### Finding the biaxial strain in the (001) plane that gives BaSn2PbO6 (Amm2) the wanted minimum direct gap

For BaSn2PbO6 (Amm2), the biaxial strain in the (001) plane is varied until the minimum direct gap is 1.17 eV within 0.02 eV. Each run is a PBEsol calculation in SIESTA. Before these runs, all structures were relaxed using r2SCAN. Calculations are available at -1, -0.5, 0, +0.5 and +1 % and at no other settings.

Starting at 0 %: 1.07 eV. Too low, with no direction known from one run. Second run at -0.5 %: 0.96 eV. A linear estimate from the last two runs points to about +0.45 %. The closest available setting, +0.5 %, gives 1.16 eV. Close enough to 1.17 eV, and the search stops here.